It is to be determined which of 14 crystals that contain barium reaches a band gap of 0.607 eV, with a tolerance of 0.080 eV. The calculations are run one candidate at a time in GPAW, with PBEsol. Prior to these calculations, the structures were relaxed with PBE. Known values of mean atomic mass for all candidates are given in the following table.

| candidate | structure | mean atomic mass (u) |
|---|---|---|
| Ba2NaLiAs2 | P-62m | 76 |
| Ba2AgAuP2 | P-6m2 | 107 |
| Ba2Ta2O7 | Fd-3m | 68 |
| BaTiS3 | P6_3/mmc | 56 |
| BaCdCl2F2 | R-3m | 60 |
| BaMg2As2 | P-3m1 | 67 |
| BaSrSnPbO6 | I-4 | 65 |
| BaFeCoAs2 | I-4m2 | 80 |
| BaCd3Se4 | Pm-3m | 99 |
| Ba2CaMoO6 | Fm-3m | 51 |
| Ba2NbRuO6 | P4/mmm | 56 |
| Ba3TaPb2O9 | P4/mmm | 77 |
| Ba2TiPbO6 | P4mm | 63 |
| BaNaZrBiO6 | P4/nmm | 56 |

Previous calculations on crystals that contain barium mostly show a smaller band gap for those with a higher mean atomic mass. The search was guided accordingly.

First, Ba2CaMoO6 is tried, giving 2.006 eV. Since the value is too high, a higher mean atomic mass is looked for. BaFeCoAs2 (80 u) is chosen and gives 0.000 eV. The linear estimate from the last two results is a mean atomic mass of about 71 u. The remaining candidate nearest to that is Ba2Ta2O7, at 68 u, and it gave 0.927 eV. Fitting a straight line to the last two results gives a mean atomic mass of about 72 u. So Ba2NaLiAs2 is next, at 76 u. Its result is 0.629 eV. Since the result lies within the tolerance of the target, the search among the crystals is ended here, after four runs.